The aim is to find the thickness of a film with (110) faces for which Pt (fcc) has a mean nearest-neighbour distance of 2.6358 Å, with a tolerance of 0.0020 Å. Each run is a calculation with r2SCAN in the unnamed code. Calculations are available only at the following settings: 4.2, 6.9, 9.7 and 12.5 Å.

At 12.5 Å, the first run gives 2.7041 Å. The first run was made at an extreme setting, and the result was above the target. Only one side of the range is left to try. With 9.7 Å the value is 2.6776 Å. We are closer but not yet there, so the next run goes further, to 6.9 Å, and gives 2.6423 Å. The value moved toward the target, though not far enough. A run further on, at 4.2 Å, gives 2.6368 Å. The result lies within the tolerance, and no further runs are needed.